Which of 10 crystals that contain niobium has a volume per atom of 10.8 Å³, within 0.2 Å³? The volume per atom is calculated for one candidate at a time, with MS2 in VASP 6.6.1. For all candidates, the mean atomic mass is known in advance. The values are as follows.

| candidate | mean atomic mass (u) |
|---|---|
| TiNbPb2O6 (Pmm2) | 65.12 |
| Nb3Sn (Pm-3n) | 99.36 |
| NbP (NiAs type) | 61.94 |
| LiNbO3 (R3c) | 29.57 |
| LaNbO4 (P-4m2) | 49.30 |
| KNbO3 (P4mm) | 36.00 |
| NaNbO3 (cubic perovskite) | 32.78 |
| ScNbO4 (P-4m2) | 33.64 |
| Nb4As2O (P-6m2) | 76.78 |
| ScNbPb2O6 (Amm2) | 64.83 |

In crystals that contain niobium, the mean atomic mass and the volume per atom mostly rise together, as earlier results show. Those with a higher mean atomic mass thus tend to have a larger volume per atom. This guided the search.

The search begins with TiNbPb2O6, which gives 12.9 Å³.

This exceeds the target. LaNbO4 is chosen next, since its mean atomic mass of 49.30 u is lower. The result is 12.6 Å³.

This is too high. A crystal with a lower mean atomic mass is next. This is NaNbO3, with a mean atomic mass of 32.78 u. It gives 12.7 Å³.

NaNbO3 does not follow the rule of thumb. Its result lies further from the target. Other factors besides the mean atomic mass play a part. The search continues. To bring the result down, we choose LiNbO3, whose mean atomic mass of 29.57 u is lower. Its result is 10.7 Å³.

The crystal meets the condition. The search took four runs.